Which pressure gives ScAlN2 (P3m1) a lattice parameter c of 5.0926 Å, to within 0.0080 Å? Calculations with PBE in Quantum ESPRESSO are used to find out. Consider only 0, 3, 6 and 9 GPa, since runs at any other setting are not possible here.

At 0 GPa, the calculation yields 5.1978 Å. The value so far is too high. Since pressure usually shortens the lattice parameters, the next setting is 3 GPa. It gives 5.1487 Å. From the last two runs, a linear estimate gives 6.4 GPa. The run at the nearest setting, 6 GPa, yields 5.0975 Å. This meets the target of 5.0926 Å within the tolerance. The search ends after three runs.